## Screening germanium-doped crystals for a target substitution energy

Which of 10 germanium-doped crystals has a substitution energy of 7.03 eV, within 0.30 eV? We calculate the substitution energy one candidate at a time with r2SCAN in the unnamed plane-wave code. Values of the distance to the site's neighbours from earlier calculations are available for all candidates and appear in the table that follows.

```json
[
  {"candidate": "InGaZnO4", "crystal structure": "R3m", "defect": "Ge-doped, cell of 28 atoms", "mean distance to neighbours (Å)": 1.872},
  {"candidate": "GaCd2AgTe4", "crystal structure": "I-42m", "defect": "Ge-doped, cell of 32 atoms", "mean distance to neighbours (Å)": 2.746},
  {"candidate": "TiMoSi", "crystal structure": "Ima2", "defect": "Ge-doped, cell of 24 atoms", "mean distance to neighbours (Å)": 2.581},
  {"candidate": "Ga2Mo2C", "crystal structure": "P6_3/mmc", "defect": "Ge-doped, cell of 40 atoms", "mean distance to neighbours (Å)": 2.876},
  {"candidate": "ZrHfSi2O8", "crystal structure": "I-4m2", "defect": "Ge-doped, cell of 48 atoms", "mean distance to neighbours (Å)": 1.731},
  {"candidate": "KNbO3", "crystal structure": "Amm2", "defect": "Ge-doped, cell of 40 atoms", "mean distance to neighbours (Å)": 1.957},
  {"candidate": "CdCu2SiS4", "crystal structure": "Pmn2_1", "defect": "Ge-doped, cell of 32 atoms", "mean distance to neighbours (Å)": 2.241},
  {"candidate": "Pb3O4", "crystal structure": "Pbam", "defect": "Ge-doped, cell of 28 atoms", "mean distance to neighbours (Å)": 2.459},
  {"candidate": "Ti5Ga4", "crystal structure": "P6_3/mcm", "defect": "Ge-doped, cell of 36 atoms", "mean distance to neighbours (Å)": 2.687},
  {"candidate": "LiTaO3", "crystal structure": "R3c", "defect": "Ge-doped, cell of 40 atoms", "mean distance to neighbours (Å)": 2.275}
]
```

Since earlier results for germanium-doped crystals show a larger distance to the site's neighbours mostly accompanying a lower substitution energy, the search among them relied on this tendency. The first calculation, for Ge-doped Ga2Mo2C, yields 0.05 eV. The result is below the target, so Ge-doped KNbO3, with a smaller distance to the site's neighbours of 1.957 Å, is calculated next and gives 7.08 eV. The search thus ends with this crystal as the one that was sought.